The pressure at which HgI (I4/mmm) reaches a target lattice parameter c

The question here is which pressure gives HgI (I4/mmm) a lattice parameter c of 11.808 Å, within 0.003 Å. We calculate the lattice parameter c with r2SCAN+D3(BJ), using GPAW. We can only run the calculations at 0, 1, 2 and 3 GPa.

The search starts at 0 GPa, where the result is 11.832 Å. The current value is too high, and pressure usually shortens the lattice parameters. The next setting is therefore 2 GPa. It returns 11.787 Å. Drawing a straight line through the last two results, we place the target at about 1.1 GPa. At 1 GPa, the nearest setting we can use, the result is 11.809 Å. This meets the target of 11.808 Å within the tolerance, and the search finishes after three runs.